Among 13 crystals of space group P6_3mc, which one comes to a minimum direct gap of 5.02 eV, within 0.10 eV? To find out, mBJ calculations are run in VASP, one crystal at a time. Before these calculations, the structures had been relaxed with r2SCAN. The table below gives the known mean atomic mass of each candidate.

```json
[
  {"candidate": "MgS", "mean atomic mass (u)": 28.18},
  {"candidate": "Zn3TeSe2", "mean atomic mass (u)": 80.28},
  {"candidate": "SrGeO3", "mean atomic mass (u)": 41.65},
  {"candidate": "SrSnO3", "mean atomic mass (u)": 50.87},
  {"candidate": "CaAlSbO", "mean atomic mass (u)": 51.20},
  {"candidate": "HgS", "mean atomic mass (u)": 116.33},
  {"candidate": "SrPbO3", "mean atomic mass (u)": 68.56},
  {"candidate": "CaAlPO", "mean atomic mass (u)": 28.51},
  {"candidate": "CdS", "mean atomic mass (u)": 72.23},
  {"candidate": "MgZn4O5", "mean atomic mass (u)": 36.58},
  {"candidate": "Al2BN3", "mean atomic mass (u)": 17.80},
  {"candidate": "CaAlAsO", "mean atomic mass (u)": 39.50},
  {"candidate": "CaHgSO", "mean atomic mass (u)": 72.18}
]
```

Among crystals of space group P6_3mc, a higher mean atomic mass has mostly gone with a smaller minimum direct gap in earlier results. The search uses this to pick candidates.

First calculated: SrPbO3, giving 2.96 eV.

The result is too low. We move to a crystal with a lower mean atomic mass, CaAlPO (28.51 u), which gives 3.92 eV.

Below the target. Next is Al2BN3, with a mean atomic mass of 17.80 u, which is lower. The calculation gives 5.59 eV.

A linear estimate through the last two points gives a mean atomic mass of about 21.46 u. The remaining crystal closest to that is MgS, at 28.18 u. It comes out at 5.06 eV.

So this crystal meets the target 5.02 eV, and no further candidates need to be checked.